### Finding the strain along [001] under uniaxial stress that gives GaBi (zinc blende) a wanted volume per atom

At which strain along [001] under uniaxial stress does the volume per atom of GaBi (zinc blende) reach 31.895 Å³, within 0.010 Å³? This is answered with PBEsol calculations in the unnamed plane-wave code. The calculations are limited to -1.6, -0.8, 0, +0.8 and +1.6 %, and no other settings are possible.

At +0.8 % the result is 31.820 Å³.
Current value: too low. Because stretching a crystal usually gives it more volume, the search moves toward +1.6 %. Result: 31.894 Å³.
With this, the target 31.895 Å³ is met within the tolerance. The search is complete.